Locating the biaxial strain in the (001) plane at which In5CuSe8 (P-42m) reaches a target volume per atom

Target: a volume per atom of 27.46 Å³ for In5CuSe8 (P-42m), within 0.05 Å³. Variable: biaxial strain in the (001) plane. Method: PBEsol in GPAW. Runs are available only at -2, -1, 0, +1 and +2 %.

Run 1 at 0 % yields 27.01 Å³. The result so far is too low, and stretching a crystal usually gives it more volume. This points to +1 %, which gives 27.26 Å³. By a linear estimate the target lies at about +1.8 %. The next run is at the nearest available setting, +2 %: 27.49 Å³. This meets the target of 27.46 Å³ within tolerance, so no further runs are needed.

All runs described above are listed below in the order performed.

```
strain (%)  volume per atom (Å³)
0                          27.01
1                          27.26
2                          27.49
```